Finding the strain along [100] under uniaxial stress that gives Sn2OF2 (P4_2/nmc) a target density

At which strain along [100] under uniaxial stress does the density of Sn2OF2 (P4_2/nmc) reach 5.823 g/cm³, within 0.004 g/cm³? I answer this with PBEsol calculations in GPAW 26.7.0. Runs were possible only at 0, +1, +2 and +3 %, so the answer is limited to these settings.

Starting at 0 %, I get 5.851 g/cm³. Because stretching a crystal usually lowers its density and the current value is too high, the next setting to try is +2 %. It gives 5.798 g/cm³. A linear estimate gives about +1.1 %. The nearest setting to that is +1 %, where the result is 5.825 g/cm³. This falls within the tolerance, so I ended the search.